Using PET-OMAD-S in UPET, we calculate the transverse speed of sound of 13 crystals of three elements one by one until we find a transverse speed of sound of 3.4 km/s within 0.1 km/s. Earlier calculations give the mean nearest-neighbour distance of each candidate, as listed in the table below.

```
candidate     structure  mean nearest-neighbour distance (Å)
Si14GePb          P-42m                                 2.38
Cd2HgS3            Imm2                                 2.53
GaIn3N4              Cm                                 2.05
Al3InN4              Pm                                 1.92
Ti3MoN4           P-6m2                                 2.12
ZrPdGe     half-Heusler                                 2.64
NbSiC2           P6_3mc                                 1.95
Sc5InN6           P-3m1                                 2.24
TlBiS2             R-3m                                 2.90
TiRu5W4          P4/mmm                                 2.68
GaCuO2         P6_3/mmc                                 1.88
BaLi4N2        I4_1/amd                                 2.09
TiSnS4             Imma                                 2.45
```

Among crystals of three elements, a larger mean nearest-neighbour distance has so far mostly gone with a lower transverse speed of sound. This guides the choice of the next candidate.

For TlBiS2, the first crystal we calculate, the transverse speed of sound is 1.7 km/s. With the value too low, the next choice is Si14GePb, which has a smaller mean nearest-neighbour distance of 2.38 Å and gives 3.6 km/s. From the last two results, a linear estimate gives a mean nearest-neighbour distance of about 2.43 Å. Among the crystals not yet calculated, TiSnS4 is closest with 2.45 Å. Its result is 2.6 km/s. The search ends here without a match. From the results so far and the rule we used to guide the search, the crystal we want should have a mean nearest-neighbour distance between 2.38 Å and 2.45 Å, but none of the untried candidates falls in that range. The closest result was that of Si14GePb, at 3.6 km/s.